Among 12 crystals that contain antimony, a crystal with a longitudinal speed of sound of 6.121 km/s, within 0.200 km/s, was sought. Candidates were calculated one after another using SevenNet-l3i5+D3(BJ) in SevenNet 0.13.0.

The table below gives the known mean atomic mass of each candidate.

\begin{tabular}{lrr}
\hline
candidate & structure & mean atomic mass (u) \\
\hline
Ga3SbO6 & R3 & 42.7 \\
Li2MgSb2O7 & I4/mmm & 32.8 \\
KLiNbSbO6 & R3 & 35.7 \\
Sb4Te3Se3 & C2/m & 110.7 \\
Li2SbOF5 & P3\_1 & 27.4 \\
YPtSb & half-Heusler & 135.2 \\
YPdSb & half-Heusler & 105.7 \\
Hg3BiSbS2Cl8 & Cm & 85.3 \\
CaMg2Sb2 & P-3m1 & 66.4 \\
Al5Ga2InSb4As4 & P1 & 73.5 \\
Hg3Sb2S2Cl8 & C2/m & 79.5 \\
Na3SbTe4 & I-43m & 87.6 \\
\hline
\end{tabular}

For crystals that contain antimony, earlier results indicated that longitudinal speed of sound mostly fell as mean atomic mass rose, with a higher mean atomic mass giving a lower longitudinal speed of sound. Candidates were chosen accordingly.

1. The first candidate was Hg3BiSbS2Cl8, with a longitudinal speed of sound of 2.777 km/s.
2. The value was too low. The search moved to a lower mean atomic mass with Li2MgSb2O7 (32.8 u), which gave 6.537 km/s.
3. A straight line through the last two results gave about 38.6 u for the mean atomic mass at the target. The candidate left closest to this was KLiNbSbO6, at 35.7 u, and it gave 6.791 km/s.
4. The result for KLiNbSbO6 did not follow the rule of thumb and moved away from the target. Mean atomic mass was evidently not all that mattered, and further candidates were calculated. Since the last result exceeded the target, CaMg2Sb2 was tried next, as its mean atomic mass of 66.4 u was higher. It gave 4.202 km/s.
5. The last two results, joined by a straight line, suggested a mean atomic mass of about 43.6 u. The next run was therefore for Ga3SbO6, at 42.7 u, and gave 6.061 km/s.

This crystal met the tolerance, and the search ended with it. In total, five runs were made.